# Determination of the biaxial strain in the (001) plane at which Zn2SiGeN4 (P2_1) attains a target minimum direct gap

For Zn2SiGeN4 (P2_1), the biaxial strain in the (001) plane giving a minimum direct gap of 2.793 eV, with a tolerance of 0.010 eV, was searched for. The calculations were carried out at the LDA level using Quantum ESPRESSO. The accessible settings are restricted to -0.5, 0, +0.5 and +1 %, and no runs are possible at any other value.

The first run, at 0 %, gave 2.886 eV. The first value lies above the target. To establish which way to proceed, a second run was carried out at +0.5 %. The result was 2.826 eV. The last two results, joined by a straight line, place the target at about +0.77 %. At +1 %, the nearest setting available, 2.757 eV was obtained. No setting is found that meets the tolerance. The results for the neighbouring settings +0.5 % and +1 % enclose the target of 2.793 eV without reaching it closely enough. The best result, 2.826 eV, is recorded for +0.5 %. Linear interpolation gives about +0.74 % as the point where the target would be met.